CdH2O2 (P-3m1): solving for the biaxial strain in the (0001) plane that yields a given elastic constant C12

At what biaxial strain in the (0001) plane does CdH2O2 (P-3m1) reach an elastic constant C12 of 48.85 GPa, to within 0.60 GPa? To find out, we run PBE+D3(BJ) calculations in Quantum ESPRESSO at several settings. The settings available for a run are -1, 0, +1 and +2 %, and nothing in between.

Running at +1 % first, we obtain 50.60 GPa. We are above the target, but one run does not give us a slope. At 0 %, the next run gives 54.01 GPa.

Since the value moved away from the target, we switch direction and calculate at +2 %, which gives 47.41 GPa. No available setting meets the target. Neighbouring settings +1 % and +2 % bracket 48.85 GPa, yet both results fall outside the tolerance. Of the two, +2 % comes closest at 47.41 GPa, and linear interpolation puts the target near +1.5 %.